**A target minimum direct gap among crystals of space group Cmmm**

Calculations with PBEsol in VASP are used to find which of 13 crystals of space group Cmmm reaches a minimum direct gap of 1.1 eV, within 0.1 eV. We go through the candidates one by one.

The formation energy of each candidate has been calculated before. These results are collected below.

```json
[
  {"candidate": "ScTaO4", "formation energy (eV/atom)": -3.237},
  {"candidate": "BaTi3Pb2O9", "formation energy (eV/atom)": -2.672},
  {"candidate": "BaMgC4", "formation energy (eV/atom)": 0.445},
  {"candidate": "BaSrO4", "formation energy (eV/atom)": -1.991},
  {"candidate": "ZrTi2Pb3O9", "formation energy (eV/atom)": -2.438},
  {"candidate": "TaInO4", "formation energy (eV/atom)": -2.396},
  {"candidate": "MgNb2O6", "formation energy (eV/atom)": -2.787},
  {"candidate": "CsInI4", "formation energy (eV/atom)": -0.956},
  {"candidate": "CsSbI4", "formation energy (eV/atom)": -0.865},
  {"candidate": "Zr2TiPb3O9", "formation energy (eV/atom)": -2.493},
  {"candidate": "MgTa2O6", "formation energy (eV/atom)": -2.906},
  {"candidate": "CdPt3O6", "formation energy (eV/atom)": -0.775},
  {"candidate": "Rb2Ca2BrCl5", "formation energy (eV/atom)": -2.246}
]
```

Among crystals of space group Cmmm, a higher formation energy has mostly gone with a smaller minimum direct gap in earlier results. This helps us decide which candidate to try.

Our first calculation is for TaInO4. The minimum direct gap is 2.4 eV.

We are above the target, so the next crystal should have a higher formation energy. CsInI4 fits, with -0.956 eV/atom, and gives 1.1 eV.

This crystal meets the target of 1.1 eV. The search took two runs.